The search concerned 8 crystals that contain copper. A maximum zone-centre phonon frequency without LO shift of 152.7 cm⁻¹, with a tolerance of 8.0 cm⁻¹, was to be found, and the candidates were calculated one at a time at the PET-OMat-S level with UPET. The mean atomic mass, already known for each candidate, is listed in the following table.

\begin{tabular}{lrr}
\hline
candidate & structure & mean atomic mass (u) \\
\hline
Ni2Cu3 & Immm & 61.60 \\
AlGaCu2Se4 & I-4 & 67.46 \\
CoNiCuPt & Pmmm & 94.06 \\
Al6CuIr & P-6m2 & 52.21 \\
NiCuAg4Sn2 & P-4m2 & 98.89 \\
ZnCd2CuO4 & P3m1 & 52.22 \\
Al4CuAu & I422 & 61.41 \\
In3CuAu2Sn6 & P-3m1 & 126.18 \\
\hline
\end{tabular}

For crystals that contain copper, it was found earlier that the maximum zone-centre phonon frequency without LO shift is mostly lower where the mean atomic mass is higher. This trend is used in selecting candidates.

The first candidate was CoNiCuPt, for which a maximum zone-centre phonon frequency without LO shift of 235.1 cm⁻¹ was obtained. The value exceeds the target. Accordingly, NiCuAg4Sn2, whose mean atomic mass is higher at 98.89 u, was calculated next and yielded 169.1 cm⁻¹. Since the last result was too high, a candidate with a higher mean atomic mass was taken. For In3CuAu2Sn6 (126.18 u), 149.5 cm⁻¹ was obtained. The target of 152.7 cm⁻¹ is thus met within the tolerance, and the search is concluded after three runs.